Picking one of the crystals that contain palladium by its density

Here the question was which of 10 crystals that contain palladium reaches a density of 5.617 g/cm³, to within 0.100 g/cm³. The candidates were done one after another with rev-vdW-DF2 in CP2K. Before starting, we already had the mean atomic mass for all candidates, given in the following table.

| candidate | mean atomic mass (u) |
|---|---|
| Ba2AlPd2 (Fdd2) | 102.90 |
| PdPtSi2 (Pmn2_1) | 89.42 |
| Zr2ZnPd (Heusler) | 88.56 |
| ZrHfPdSi (Pm) | 101.05 |
| HfPdBi (I4mm) | 164.63 |
| PdPtTe4 (P2_1/c) | 135.32 |
| SrPd2Sb2 (I4/mmm) | 108.80 |
| InAu2PdSn4 (P2/m) | 136.25 |
| TiPdGe (P4/nmm) | 75.64 |
| Li2GaPd (F-43m) | 47.51 |

Earlier results for crystals that contain palladium show that those with a higher mean atomic mass mostly have a higher density. That gives a sensible way to choose which candidate to try.

For the first run I took InAu2PdSn4, and the result is 9.080 g/cm³.

Too high, so the next choice is a crystal whose mean atomic mass is lower. That is TiPdGe, at 75.64 u, and it comes out at 7.721 g/cm³.

The value is too high. Going to a lower mean atomic mass leads to Li2GaPd at 47.51 u, which gives 5.612 g/cm³.

This is close enough to the target of 5.617 g/cm³, so the search ends here, after three runs.